Among 17 films that contain tellurium, which one reaches an electron affinity of 3.5 eV, to within 0.1 eV? Candidates are calculated one by one with PBE in VASP 6.6.1. The band gap of each candidate is known from earlier calculations and is listed below.

```json
[
  {"candidate": "MgTe2(111)", "crystal structure": "Pa-3", "film": "12.3 Å", "band gap (eV)": 0.7},
  {"candidate": "ZnCd2Te3(11-20)", "crystal structure": "P3m1", "film": "4.6 Å", "band gap (eV)": 2.0},
  {"candidate": "ZnHg2Te2Se(100)", "crystal structure": "I-4m2", "film": "6.7 Å", "band gap (eV)": 0.8},
  {"candidate": "SnPb4Te2Se3(11-20)", "crystal structure": "R3m", "film": "6.7 Å", "band gap (eV)": 0.6},
  {"candidate": "Te5Se(100)", "crystal structure": "C2", "film": "5.8 Å", "band gap (eV)": 0.2},
  {"candidate": "SnPb4Te4Se(100)", "crystal structure": "Imm2", "film": "9.1 Å", "band gap (eV)": 0.7},
  {"candidate": "Ge2SnTeSe2(11-20)", "crystal structure": "P3m1", "film": "6.2 Å", "band gap (eV)": 0.7},
  {"candidate": "Hg2TeSe(11-20)", "crystal structure": "R3m", "film": "4.6 Å", "band gap (eV)": 1.2},
  {"candidate": "Cd2TeS(11-20)", "crystal structure": "R3m", "film": "8.9 Å", "band gap (eV)": 1.4},
  {"candidate": "MgZnCd2Te4(010)", "crystal structure": "Cm", "film": "4.6 Å", "band gap (eV)": 2.2},
  {"candidate": "PbTe(110)", "crystal structure": "rock salt", "film": "11.6 Å", "band gap (eV)": 0.4},
  {"candidate": "Zn2Hg3Te4Se(010)", "crystal structure": "Cm", "film": "9.0 Å", "band gap (eV)": 0.9},
  {"candidate": "Mg2ZnTe2S(11-20)", "crystal structure": "P3m1", "film": "8.7 Å", "band gap (eV)": 2.0},
  {"candidate": "ZnCdHgTe3(010)", "crystal structure": "–", "film": "9 Å, Te at the surface", "band gap (eV)": 1.1},
  {"candidate": "ZnHg2Te3(010)", "crystal structure": "Imm2", "film": "13.8 Å", "band gap (eV)": 0.5},
  {"candidate": "MgCd3Te2Se2(11-20)", "crystal structure": "P3m1", "film": "11.3 Å", "band gap (eV)": 1.4},
  {"candidate": "Na2Ag2TeO(100)", "crystal structure": "Cmm2", "film": "16.3 Å", "band gap (eV)": 1.6}
]
```

The choice is guided by earlier results for films that contain tellurium. In these, crystals with a larger band gap mostly have a smaller electron affinity.

The calculation for MgCd3Te2Se2(11-20), the first candidate, gives 4.0 eV.

The result is above the target. I turn to a crystal with a larger band gap, ZnCd2Te3(11-20) (2.0 eV), which gives 3.4 eV.

The target is met by ZnCd2Te3(11-20), with 3.4 eV, after two runs in all.